ZnPb3S4 (R-3m): pressure required for a target lattice parameter c

The task is to find the pressure that brings the lattice parameter c of ZnPb3S4 (R-3m) to 40.18 Å, within 0.01 Å, with MACE-MPA-0+D3(BJ) calculations in MACE. Calculations are available only at 0, 0.5, 1 and 2 GPa.

Starting at 2 GPa, the result is 40.07 Å. It is known that pressure usually shortens the lattice parameters. As the current value is too low, the next run uses 0.5 GPa and gives 40.24 Å. A straight line through the last two runs reaches the target at about 1.03 GPa. The nearest available setting, 1 GPa, gives 40.18 Å. This lies within the tolerance, and the search ends after three runs.